The question addressed is which of 15 films with (10-10) faces has a surface energy of 1.035 J/m², within 0.100 J/m². The surface energy is calculated one candidate at a time with PBE in SIESTA 5.4.2. Below, the candidates are listed together with their mean nearest-neighbour distance, known from earlier calculations.

\begin{tabular}{lrrr}
\hline
candidate & crystal structure & film & mean nearest-neighbour distance (Å) \\
\hline
YF3(10-10) & P-3m1 & 13.6 Å & 2.23 \\
AlP(10-10) & wurtzite & 6.7 Å & 2.33 \\
LiAuSn(10-10) & P6\_3/mmc & 4.1 Å & 2.83 \\
CdPbSeS(10-10) & P6\_3mc & 3.6 Å & 2.66 \\
PbSnS2(10-10) & R-3m & 4.8 Å & 2.67 \\
Zn(10-10) & hcp & 13.8 Å & 2.64 \\
NiRu(10-10) & R-3m & 3.8 Å & 2.48 \\
ZnTe(10-10) & wurtzite & 3.8 Å & 2.66 \\
MgTe(10-10) & P6\_422 & 14.2 Å & 2.81 \\
NaS(10-10) & P-62m & 17.6 Å & 2.50 \\
InCuO2(10-10) & R-3m & 4.8 Å & 1.90 \\
CuPt(10-10) & R-3m & 6.3 Å & 2.60 \\
AlN(10-10) & wurtzite & 8.1 Å & 1.84 \\
Hf2TiCN2(10-10) & P-3m1 & 5.5 Å & 2.04 \\
ZrN(10-10) & NiAs type & 8.2 Å & 2.25 \\
\hline
\end{tabular}

Among films with (10-10) faces, a larger mean nearest-neighbour distance has mostly been found together with a lower surface energy in earlier results. The choice of the next candidate is guided by this.

A first calculation was made for InCuO2(10-10), giving 1.339 J/m². The last result lies above the target, which points to a crystal with a larger mean nearest-neighbour distance. Hf2TiCN2(10-10), at 2.04 Å, produces 2.827 J/m². The result for Hf2TiCN2(10-10) moved away from the target, against the rule of thumb, so the mean nearest-neighbour distance is evidently not all that counts. The search was continued. Since the result was too high, Zn(10-10) was chosen next for its larger mean nearest-neighbour distance of 2.64 Å. A value of 1.118 J/m² was obtained. The result matches the target, 1.035 J/m², and this crystal is accepted. The search is completed after three runs.